For ZrZnAgC2 (I-4m2), the question is which pressure gives a mean nearest-neighbour distance of 2.084 Å, to within 0.002 Å. It is answered with PBEsol calculations in GPAW. No settings other than 0, 1.5, 3 and 6 GPa are available for calculation.

A first run at 0 GPa yields 2.096 Å. The value so far is too high. Since pressure usually brings the atoms closer together, the next setting is 3 GPa, which gives 2.074 Å.

A straight line through the last two runs reaches the target at about 1.6 GPa. The nearest available setting is 1.5 GPa, which gives 2.085 Å. That meets the target of 2.084 Å within the tolerance, and the search stops after three runs.